The aim was to find the share of Sb replaced by As at which the volume per atom of Al4BiSb3 (P-4m2) came to 24.968 Å³, within 0.200 Å³. The runs used PET-OMAD-S in UPET. Only a fixed set of settings was available for the simulations: 0, 33.3, 50, 83.3 and 100 %.

The first run, at 33.3 %, gave 28.063 Å³. The value was above the target, but one run gave no direction, so the next was made at 50 %, giving 27.259 Å³.

A linear estimate from the last two runs put the target near 98 %, so the run was made at 100 %, the closest setting available. It gave 24.877 Å³. This result fell within the tolerance, so no further runs were needed. In all, the search took three runs.